The task is to identify which of 9 crystals of space group I4_1/amd has a minimum direct gap of 2.141 eV, within 0.300 eV. The minimum direct gap is calculated with HSE06 in VASP 6.6.1, one candidate at a time. Prior to these calculations, all structures were relaxed with r2SCAN.

The candidates are listed below together with their mean atomic mass, which is known beforehand.

| candidate | mean atomic mass (u) |
|---|---|
| LiAlO2 | 16 |
| YVO4 | 34 |
| YPO4 | 31 |
| ScPO4 | 23 |
| BaCu2O2 | 59 |
| NaBiTe2 | 122 |
| InPO4 | 35 |
| Si2Sn | 58 |
| ZrO2 | 41 |

For crystals of space group I4_1/amd, earlier results indicate that the minimum direct gap is mostly smaller where the mean atomic mass is higher. This trend is used to choose the next candidate.

Starting with InPO4, one obtains a minimum direct gap of 5.160 eV. Since the result is too high, the search moves to a higher mean atomic mass. The candidate BaCu2O2, whose mean atomic mass is 59 u, gives 2.680 eV. This is too high, so a crystal with a higher mean atomic mass is taken next. The choice is NaBiTe2, with a mean atomic mass of 122 u, and it gives 0.765 eV. The screening stops here without a result. Taken together, the computed values and the selection rule indicate a mean atomic mass between 59 u and 122 u for the wanted crystal, and none of the candidates still untried lies in that range. The value closest to the target of 2.141 eV was 2.680 eV, obtained for BaCu2O2.